**Which of the crystals of space group Cm has the volume per atom we want**

Let's search 14 crystals of space group Cm for one whose volume per atom comes to 15.8 Å³, within 0.7 Å³, calculating one candidate at a time with HSE06 in the unnamed code.

Already known for each candidate is its mean atomic mass, shown below.

```
candidate    mean atomic mass (u)
SrCaLiPt                     82.4
B4AsP3                       26.4
Ga3BAs3N                     57.3
ZnCu2SnSe3S                  72.5
Ga3BSb3N                     74.9
Zn3HgSe4                     89.1
In3Ag3Te5Se                 115.4
La3YO6                       60.2
YScAsTe                      84.1
HgCdSe2                     117.7
Ba3SrCaO5                    62.0
Al5Ga3As4N4                  43.7
Ga3BP3N                      40.9
B2AsP                        31.9
```

Earlier results for crystals of space group Cm show that those with a higher mean atomic mass mostly have a larger volume per atom, so we use that to choose.

Starting with Zn3HgSe4, we get a volume per atom of 24.7 Å³.

The value is too high. A crystal with a lower mean atomic mass is taken next, Al5Ga3As4N4 (43.7 u), and gives 16.7 Å³.

Drawing a straight line through these two points, the target falls near a mean atomic mass of 38.6 u. Closest among the remaining crystals is Ga3BP3N (40.9 u), which gives 15.8 Å³.

Here we have it: this crystal is the one we wanted.